Target: a density of states near the Fermi level of 0.983 states/eV per atom, with a tolerance of 0.040 states/eV per atom. Candidates: 13 films that contain nickel. Each is calculated in turn with PBEsol in the unnamed plane-wave code.

The candidates and their mean nearest-neighbour distance, as found in earlier calculations, are these:

```
candidate         crystal structure                     film  mean nearest-neighbour distance (Å)
BeNi(110)                 CsCl type                    5.5 Å                               2.2106
CoNi3Si4(001)                     –  11 Å, Co at the surface                               2.2448
TlNi2S2(101)                 I4/mmm                   10.7 Å                               2.3184
Co3Ni2Ru(11-20)                P3m1                    6.3 Å                               2.3771
Mn2NiPd(110)                 P4/mmm                    6.1 Å                               2.4910
MnFe2Co3Ni(100)                   –  10 Å, Mn at the surface                               2.4374
ZrNi4As2(001)              P4_2/mnm                    5.6 Å                               2.3582
Ni4Cu2Pt3(001)                    –  12 Å, Cu at the surface                               2.5317
Y2Ni2Ge(100)                   Immm                    4.1 Å                               2.4751
Co2NiPd(11-20)                 R-3m                    3.8 Å                               2.3434
Y4AlNi3(001)                      –  11 Å, Al at the surface                               2.6244
Ni2Pd3PtSi3(010)               Amm2                    5.3 Å                               2.3085
CoNiSiGe(100)                  P2_1                    4.5 Å                               2.2544
```

For films that contain nickel, earlier results show that the density of states near the Fermi level is mostly higher where the mean nearest-neighbour distance is larger. We let this guide the search. First up is Y2Ni2Ge(100), which gives 0.789 states/eV per atom. Because the result is too low, Mn2NiPd(110) is calculated next. Its mean nearest-neighbour distance of 2.4910 Å is larger, and it yields 0.640 states/eV per atom. Contrary to the rule of thumb, Mn2NiPd(110) takes us further from the target. The mean nearest-neighbour distance is clearly not the only factor, and we continue. Because the result is too low, Y4AlNi3(001) is calculated next. Its mean nearest-neighbour distance of 2.6244 Å is larger, and it yields 0.999 states/eV per atom. That matches the target within the tolerance. This crystal is the one we were looking for.